### Finding the biaxial strain in the (001) plane that gives MgPb2TeO6 (Fm-3m) a target volume per atom

Calculations with CHGNet 0.3.0 in the chgnet package are used to find out at which biaxial strain in the (001) plane the volume per atom of MgPb2TeO6 (Fm-3m) equals 13.23 Å³, to within 0.01 Å³. Only the settings -0.5, 0, +0.5 and +1 % can be computed.

The starting point is 0 %, and the result there is 13.16 Å³. Because stretching a crystal usually gives it more volume, and the value so far is too low, the workflow moves to +1 %. This run gives 13.29 Å³.

From the last two runs, a linear estimate puts the target at about +0.54 %. The run is made at +0.5 %, the nearest available setting, and gives 13.22 Å³. The search is complete after three runs, because this value is within the tolerance.